Identifying a crystal among crystals that contain vanadium with a required Young's modulus

Among 11 crystals that contain vanadium, a crystal with a Young's modulus of 190.4 GPa, within 7.0 GPa, is sought. The candidates are calculated individually with SevenNet-l3i5 in SevenNet.

The volume per atom of each candidate is known from earlier calculations and is listed below.

| candidate | structure | volume per atom (Å³) |
|---|---|---|
| TiVO4 | Pc | 10.54 |
| Hf2Ti2VN5 | Imm2 | 10.37 |
| V6AlP | Pm-3 | 12.95 |
| Y2V2AlSb | Amm2 | 22.02 |
| Zr2VN3 | Immm | 11.23 |
| VCr4CuS8 | F-43m | 17.78 |
| VW4N5 | I4/m | 10.11 |
| TaVCo6 | P-6m2 | 11.50 |
| VWSi3Ge | P4mm | 13.57 |
| Ta2NbVC4 | P-6m2 | 11.19 |
| V3WO8 | Cmmm | 11.02 |

For crystals that contain vanadium, previous results indicate that the Young's modulus is mostly lower where the volume per atom is larger. The choice of candidates is guided accordingly. For the first candidate, TiVO4, the Young's modulus comes out as 206.5 GPa. The last value being too high, TaVCo6 follows, with a larger volume per atom of 11.50 Å³. It returns 187.8 GPa. This is the crystal that was sought, and the search ends here.